The aim here is to find at which pressure the mean nearest-neighbour distance of HfC (rock salt) comes to 2.294 Å, within 0.002 Å. I answer this with PBE calculations in CP2K. Calculations can be carried out only at the following settings: 0, 4, 8 and 16 GPa.

The first run, at 0 GPa, gave 2.320 Å. It is known that pressure usually brings the atoms closer together. As my value so far was too high, I moved to 8 GPa, where the calculation gave 2.295 Å. This lies within the tolerance around the target of 2.294 Å, so I ended the search after two runs.